At what pressure does MgZrTiO5 (Cmc2_1) reach a density of 4.024 g/cm³, within 0.009 g/cm³? I addressed this with a series of rigid-ion Morse calculations in LAMMPS 22 Jul 2025. Calculations can be carried out only at the following settings: 0, 2, 4 and 8 GPa.

The first run, at 0 GPa, gave 3.972 g/cm³.

Given that pressure raises the density, and that the value so far was too low, the appropriate next setting was 2 GPa. At this setting I found 4.020 g/cm³.

This is close enough to 4.024 g/cm³ to fall within the tolerance, so no further runs were needed.